# Which of the crystals of space group Cm that contain phosphorus has the wanted band gap

Which of 15 crystals of space group Cm that contain phosphorus has a band gap of 0.311 eV, within 0.060 eV? We calculate the band gap one candidate at a time with PBE in CP2K 2026.2.

Here is the mean nearest-neighbour distance of each candidate, taken from earlier calculations.

```
candidate    mean nearest-neighbour distance (Å)
In4SbAs2P                                  2.661
TaNb3As4P4                                 2.545
TaNb3P4                                    2.544
Al4AsP3                                    2.395
Ga2In2AsP3                                 2.456
Ga4SbAs2P                                  2.466
AlGa5P5N                                   2.253
Al2Ga6As7P                                 2.463
Al4SbAs2P                                  2.462
Al5AsP3N                                   2.213
TaWMo2P4                                   2.466
AlGaIn4As5P                                2.566
Ta4AsP3                                    2.543
GaAlP2                                     2.383
Al2Ga3InP6                                 2.396
```

Among crystals of space group Cm that contain phosphorus, mean nearest-neighbour distance and band gap mostly move in opposite directions: a larger mean nearest-neighbour distance tends to mean a smaller band gap. This guides our choice.

The search begins with In4SbAs2P. The result is 0.000 eV. This is too low, so we pick a crystal with a smaller mean nearest-neighbour distance: AlGaIn4As5P, at 2.566 Å. It gives 0.000 eV. Below target. Ta4AsP3 has a smaller mean nearest-neighbour distance, 2.543 Å, and gives 0.000 eV. That falls short. A smaller mean nearest-neighbour distance should help, so we take Ga4SbAs2P with 2.466 Å. It yields 0.000 eV. Too low. Next is Al2Ga3InP6, whose mean nearest-neighbour distance is smaller, at 2.396 Å. The result is 1.372 eV. A line through the last two points suggests a mean nearest-neighbour distance of roughly 2.450 Å. Among those left, Ga2In2AsP3 is closest at 2.456 Å and gives 0.308 eV. This crystal fits, and the search is done after six runs.